# Adjustment of biaxial strain in the (001) plane to obtain a prescribed mean nearest-neighbour distance for Ba2TiSi2O8 (P4bm)

For Ba2TiSi2O8 (P4bm), the biaxial strain in the (001) plane is varied until the mean nearest-neighbour distance comes within 0.001 Å of 1.797 Å, with each setting calculated in LAMMPS 22 Jul 2025 at the rigid-ion Morse level. No setting other than 0, +1.5, +3 and +4.5 % can be used in a run.

The first run is made at 0 % and gives 1.784 Å. So far the result is too low. It is known that stretching a crystal usually moves its atoms apart. The search is therefore moved to +1.5 %, and 1.791 Å is obtained. From a linear estimate based on the last two results, the target is expected near +2.8 %. The closest setting that can be used is +3 %, where 1.797 Å is obtained. With this result inside the tolerance, the search is complete after three runs.

All runs described above are listed in the table below in the order in which they were carried out.

```
strain (%)  mean nearest-neighbour distance (Å)
0                                         1.784
1.5                                       1.791
3                                         1.797
```